Selecting a crystal by density from crystals of four elements

Among 16 crystals of four elements, one with a density of 4.836 g/cm³, within 0.200 g/cm³, was sought by calculating candidates in sequence with VASP and rev-vdW-DF2. The search draws on the known mean atomic mass of each candidate, given in this table.

```
candidate           mean atomic mass (u)
MnBeAsCl (Cm)                         44
W4TeSe5S2 (P3m1)                     110
Cr2AsIBr2 (Pmm2)                      78
VPtTe2Se2 (P-6m2)                    110
NbPt2Te3Se3 (P3m1)                   123
Mg2CuGeO4 (Cm)                        31
ReWTe3Se (P3m1)                      139
VReW2S8 (Imm2)                        72
GeSnPb2C2 (P3m1)                     105
NbMoSnSe6 (P3m1)                      87
AlGa2BN4 (P-6m2)                      29
AlGa2BN4 (P3m1)                       29
Mg2ZnSn3O6 (Pm)                       47
NbCr2WN2 (P4mm)                       68
ReW3Se3S5 (P3m1)                      95
PtWTe2Se2 (P3m1)                     132
```

The choice was guided by earlier results for crystals of four elements, in which a higher mean atomic mass mostly came with a higher density.

I began with W4TeSe5S2, which gave 8.941 g/cm³.

The value was too high. MnBeAsCl has a lower mean atomic mass (44 u) and gave 4.044 g/cm³.

I estimated the required mean atomic mass at about 55 u with a straight line through the last two points. Mg2ZnSn3O6, at 47 u, was the closest match left and gave 4.870 g/cm³.

With this result inside the tolerance, this crystal is the one sought, found after three runs.